Among 10 crystals of space group I-4, we look for one whose effective hole mass is 1.57 mₑ, allowing 0.03 mₑ. Each candidate's effective hole mass is calculated in turn using PBEsol in the unnamed code. The following table gives the band gap of every candidate, as found in earlier calculations.

```
candidate,band gap (eV)
ZrHf2TiO8,3.5
GaAgSnS4,1.3
Al4GaSb5,1.0
InAg2BS4,1.0
GaInCdTe4,0.9
GaAuSnS4,0.8
AlGaAg2S4,1.4
ZnIn2Te4,0.9
AlAg2BS4,2.0
GaAg2BS4,1.6
```

Among crystals of space group I-4, a larger band gap has mostly gone together with a larger effective hole mass in earlier results. This trend, which we apply only within crystals of space group I-4, guides our choice.

The search starts with InAg2BS4, for which the result is 0.71 mₑ.

As this falls short, the next choice is AlAg2BS4, whose band gap of 2.0 eV is larger, and its result is 0.84 mₑ.

Since the result is below the target, we turn to a crystal with a larger band gap, namely ZrHf2TiO8 (3.5 eV). It gives 1.58 mₑ.

The search is thus finished after three runs, since this crystal is the one we set out to find.